The question is at which strain along [010] under uniaxial stress the band gap of GeSe (Pnma) reaches 1.167 eV, within 0.005 eV. This can be answered with calculations using sX-LDA in VASP. Before these calculations, the structures had been relaxed with a different method, r2SCAN+rVV10. The set of settings is fixed at -1, -0.5, 0, +0.5 and +1 %, and runs outside that set are not possible.

At +0.5 % the result is 1.153 eV. Too low so far. To see which way the value moves, a second run at 0 % is needed, and it gives 1.121 eV. That step went the wrong way. On the other side, at +1 %, the calculation gives 1.177 eV. The search ends without a match. Settings +0.5 % and +1 % are neighbours, and their results bracket 1.167 eV, yet both fall outside the tolerance. Of the two, +1 % comes closest at 1.177 eV. Interpolating linearly between them puts the target at roughly +0.79 %.